The question is which strain along [11-20] under uniaxial stress brings the transverse strain of Ca3Zn6BiAs3P2 (P31m) to −0.37 %, within 0.04 %. Calculations with PBE in VASP 6.6.1 answer it. The set of possible settings is limited to -1.6, -0.8, +0.8 and +1.6 %.

Starting at −1.6 % yields 0.39 %.

The value so far is too high. It is known that a crystal that is stretched in one direction usually shrinks across it. This points to −0.8 %. The run there gave 0.19 %.

The linear estimate from the last two runs is about +1.44 %. The closest setting on offer is +1.6 %. The result is −0.36 %.

This is close enough to −0.37 %. The search is complete.